Among 12 films that contain zinc, the task is to find one with an electron affinity of 3.604 eV, within 0.050 eV. The electron affinity is calculated with PBE in the unnamed plane-wave code, one candidate at a time. For each candidate, the mean nearest-neighbour distance has been calculated before. These values are collected in the table below.

```json
[
  {"candidate": "MgZnCdO3(11-20)", "crystal structure": "P3m1", "film": "6.3 Å", "mean nearest-neighbour distance (Å)": 1.985},
  {"candidate": "Zn4CdO5(10-10)", "crystal structure": "–", "film": "14 Å, Cd at the surface", "mean nearest-neighbour distance (Å)": 1.997},
  {"candidate": "K4ZnP2(11-20)", "crystal structure": "R-3m", "film": "11.3 Å", "mean nearest-neighbour distance (Å)": 2.785},
  {"candidate": "ZnCd3Se2S2(010)", "crystal structure": "Cm", "film": "8.4 Å", "mean nearest-neighbour distance (Å)": 2.453},
  {"candidate": "Ba2ZnMoO6(110)", "crystal structure": "Fm-3m", "film": "5.8 Å", "mean nearest-neighbour distance (Å)": 2.065},
  {"candidate": "CaZn2Sb2(10-11)", "crystal structure": "P-3m1", "film": "13.8 Å", "mean nearest-neighbour distance (Å)": 2.769},
  {"candidate": "MgZn2Te3(11-20)", "crystal structure": "P3m1", "film": "6.7 Å", "mean nearest-neighbour distance (Å)": 2.654},
  {"candidate": "MnZn4Se5(11-20)", "crystal structure": "R3m", "film": "8.2 Å", "mean nearest-neighbour distance (Å)": 2.437},
  {"candidate": "Mg2ZnCdO4(010)", "crystal structure": "Amm2", "film": "12.0 Å", "mean nearest-neighbour distance (Å)": 1.983},
  {"candidate": "Zn6Cd2TeS7(11-20)", "crystal structure": "–", "film": "8 Å, Te at the surface", "mean nearest-neighbour distance (Å)": 2.344},
  {"candidate": "Zn2Cd2Te3Se(11-20)", "crystal structure": "R3m", "film": "6.7 Å", "mean nearest-neighbour distance (Å)": 2.635},
  {"candidate": "ZnCdHgTe3(010)", "crystal structure": "Imm2", "film": "11.4 Å", "mean nearest-neighbour distance (Å)": 2.744}
]
```

Earlier results for films that contain zinc show that those with a larger mean nearest-neighbour distance mostly have a smaller electron affinity. This guides the choice of candidates. The first candidate is Zn4CdO5(10-10), and its electron affinity comes out at 4.550 eV. The result is above the target. We therefore move to a crystal with a larger mean nearest-neighbour distance, namely ZnCd3Se2S2(010) (2.453 Å), which gives 4.257 eV. Since the value is too high, the next choice is CaZn2Sb2(10-11), with a larger mean nearest-neighbour distance of 2.769 Å. The result is 3.613 eV. This crystal meets the requirement, and the search ends here.